Screening crystals that contain cadmium for a target formation energy

The question is which of 8 crystals that contain cadmium has a formation energy of -0.4745 eV/atom, within 0.0300 eV/atom. The formation energy is calculated with r2SCAN in VASP 6.6.1, one candidate at a time.

Earlier calculations give the following mean nearest-neighbour distances for the candidates:

```
candidate,structure,mean nearest-neighbour distance (Å)
Mg3Be3Cd2S8,Cmm2,2.289
Cd4Hg2Se3S3,P3m1,2.586
CdS,P3m1,2.547
Zn4Be2Cd3Hg3S12,Cm,2.327
ScTaCdAs,Pmmn,2.618
Mg3Zn2CdSe6,P3m1,2.519
MgCd5S6,Cm,2.504
KCdCO3F,P-6m2,1.763
```

Earlier results for crystals that contain cadmium show that those with a larger mean nearest-neighbour distance mostly have a higher formation energy. That is a useful guide when choosing the next candidate.

For Mg3Be3Cd2S8, the first one tried, the formation energy is -1.2042 eV/atom. The result is below the target, so I moved to a crystal with a larger mean nearest-neighbour distance, namely ScTaCdAs (2.618 Å). That gives -0.2497 eV/atom. Fitting a straight line to the last two results gives a mean nearest-neighbour distance of about 2.541 Å. The remaining candidate closest to that is CdS (2.547 Å), and it comes out at -0.7958 eV/atom. The linear estimate through the last two runs is a mean nearest-neighbour distance near 2.589 Å. The best match left is Cd4Hg2Se3S3, with 2.586 Å, giving -0.5775 eV/atom. Result after four runs: no crystal found. What we computed and the rule behind the search both point to a mean nearest-neighbour distance between 2.586 Å and 2.618 Å for the crystal we are after. Every untried candidate falls outside that range. The closest was Cd4Hg2Se3S3, at -0.5775 eV/atom.